Which of 12 crystals that contain molybdenum has an elastic constant C33 of 481.49 GPa, within 8.00 GPa? We calculate the elastic constant C33 for one candidate at a time with PET-OMat-S in UPET.

Earlier calculations provide the volume per atom for all candidates, as listed here.

| candidate | structure | volume per atom (Å³) |
|---|---|---|
| Mo2SiN | P4/mmm | 13.1 |
| Co7W3Mo3 | R3m | 12.7 |
| Ta2MoC3 | P-3m1 | 11.0 |
| Ta2Mo3 | R-3m | 16.7 |
| LiNbMoO6 | R3 | 12.3 |
| Ru4Mo3 | R-3m | 14.7 |
| WMoSiC | P3m1 | 12.6 |
| TaMoN2 | P4/mmm | 10.5 |
| AgMo3 | Fm-3m | 16.2 |
| VMo4Si2Ge | I4/mcm | 14.4 |
| Ta5Mo3 | P4/mmm | 17.2 |
| TaPt2Mo5 | P-4m2 | 16.0 |

In earlier results for crystals that contain molybdenum, the volume per atom and the elastic constant C33 mostly move in opposite directions. A larger volume per atom points to a lower elastic constant C33. This guides the search.

1. The first candidate is Ta2Mo3. Its elastic constant C33 comes out as 315.97 GPa.
2. Below the target, so we move to a smaller volume per atom. Co7W3Mo3 has 12.7 Å³ and gives 444.39 GPa.
3. The last two results give a linear estimate: a volume per atom of about 11.5 Å³. Of the candidates left, Ta2MoC3 is closest, at 11.0 Å³. It gives 480.91 GPa.

This is the one that was looked for. The search stops after three runs.